Our question is at what biaxial strain in its plane the maximum zone-centre phonon frequency without LO shift of HfTe2 (single layer) reaches 173.43 cm⁻¹, allowing a tolerance of 0.50 cm⁻¹. To answer it, we run calculations with PBE in the unnamed plane-wave code. Only 0, +1, +2 and +3 % are available as settings for the runs, and any answer must be chosen from among them.

We begin with a first run at 0 %, which gives 176.21 cm⁻¹.

Since the first run sat at the edge of the available settings and its value was too high, all remaining candidates lie on one side. Of these, +1 % comes next, and it gives 173.45 cm⁻¹.

The result lies within the tolerance, which means the search is finished. Reaching 173.43 cm⁻¹ took two runs.